BN (wurtzite): choosing the strain along [0001] under uniaxial stress to obtain a given transverse strain

To find the strain along [0001] under uniaxial stress that brings the transverse strain of BN (wurtzite) to −0.074 % within 0.020 %, a series of PBEsol+D3(BJ) calculations was run in VASP. Calculations are, however, available only at -3, -1.5, +1.5 and +3 %, so the answer must be drawn from these settings alone.

A first calculation at +3 % produces −0.144 %. It is known that a crystal that is stretched in one direction usually shrinks across it. As the result obtained so far is too low, the search moves accordingly to −1.5 %, where the value is 0.088 %. On a linear estimate, the target should be met at approximately +1.6 %. The closest setting on offer is +1.5 %, and there the result is −0.077 %. With −0.077 % at +1.5 %, the target of −0.074 % is met, after three runs.